At which biaxial strain in the (0001) plane does the minimum direct gap of MgGeO3 (R32) reach 3.91 eV, within 0.03 eV? Calculations with SCAN in VASP 6.6.1 are used to answer this. For the structures themselves, a prior relaxation with PBEsol was used. Calculations are available at -2.4, -1.2, 0, +1.2 and +2.4 % and at no other settings.

A first calculation is made at -1.2 % and returns 3.80 eV. Too low as it stands, the result leaves open which direction to take, so a second calculation follows at 0 %. It yields 3.68 eV. The linear estimate from the last two runs is about -2.3 %, and the nearest available setting, -2.4 %, yields 3.91 eV. Here the result agrees with the target of 3.91 eV to within the tolerance, and the search closes after three runs.